The question is which strain along [11-20] under uniaxial stress brings the volume per atom of SiC (R3m) to 10.160 Å³, within 0.008 Å³. Calculations with SevenNet-0+D3(BJ) in SevenNet answer it. Runs are possible only at -3, -2, -1 and 0 %.

First setting: 0 %. Result: 10.268 Å³.

The value so far is too high. It is known that stretching a crystal usually gives it more volume. This points to -1 %. The run there gave 10.217 Å³.

The linear estimate from the last two runs is about -2.1 %. The closest setting on offer is -2 %. The result is 10.165 Å³.

This is close enough to 10.160 Å³. The search is complete.

All runs appear below in the order in which they were made.

```
strain (%)  volume per atom (Å³)
0                         10.268
-1                        10.217
-2                        10.165
```